Which of 12 crystals that contain lutetium has an effective hole mass of 0.640 mₑ, within 0.060 mₑ? The effective hole mass is calculated with PBE in VASP, one candidate at a time.

Earlier calculations already provide the minimum direct gap for each candidate. These values are:

| candidate | structure | minimum direct gap (eV) |
|---|---|---|
| LuAlSe3 | C2/m | 1.42 |
| LuNbO4 | P2/c | 3.61 |
| LaLuO3 | cubic perovskite | 2.37 |
| LuBiO3 | P3m1 | 1.98 |
| La2LuAlO6 | R3 | 4.24 |
| Lu2HgS4 | spinel | 0.37 |
| LuMgAlC2 | P-4m2 | 1.11 |
| LuScAl2O6 | Pmma | 3.73 |
| LuIn3O6 | Cm | 1.56 |
| NaLuS2 | R-3m | 3.24 |
| LuAlCdC2 | P-4m2 | 1.19 |
| LaLuAl2O6 | R32 | 4.96 |

Within crystals that contain lutetium, earlier results link a larger minimum direct gap to a larger effective hole mass in most cases. Candidates are chosen with this in mind.

First, LuBiO3 is calculated. Its effective hole mass is 0.526 mₑ.

Below target, so the search moves to LaLuO3, with a larger minimum direct gap (2.37 eV), and obtains 0.675 mₑ.

This value matches the target of 0.640 mₑ within the tolerance, so the search ends with this crystal.